### Screening films that contain copper for a chosen maximum atomic spin moment

Which of 8 films that contain copper has a maximum atomic spin moment of 0.482 μB, within 0.040 μB? The maximum atomic spin moment is computed one candidate at a time with optB86b-vdW in VASP 6.6.1. The crystal structures used here were relaxed with PBEsol first. Earlier calculations give the density of states near the Fermi level of each candidate:

| candidate | crystal structure | film | DOS within 0.2 eV of the Fermi level (states/eV per atom) |
|---|---|---|---|
| NiCuRu(010) | Imm2 | 9.0 Å | 1.425 |
| CoCu(11-20) | WC type | 8.6 Å | 1.081 |
| AlCo2Cu(001) | C2/c | 8.3 Å | 1.047 |
| NiCu4Ru2(001) | – | 8 Å, Ru at the surface | 1.346 |
| Ni2Cu(001) | – | 10 Å, Cu at the surface | 1.227 |
| NiCu(11-20) | WC type | 8.6 Å | 1.149 |
| ZrHfCu(001) | – | 11 Å, Hf at the surface | 1.354 |
| ZrTiCu(001) | – | 11 Å, Ti at the surface | 1.035 |

Among films that contain copper, those with a higher density of states near the Fermi level have mostly had a smaller maximum atomic spin moment in earlier results. That guides which candidate to try.

1. AlCo2Cu(001) goes first and gives a maximum atomic spin moment of 1.338 μB.
2. Too high. A higher density of states near the Fermi level should help, so NiCu4Ru2(001) (1.346 states/eV per atom) comes next and yields 0.453 μB.

This crystal fits, so the search stops.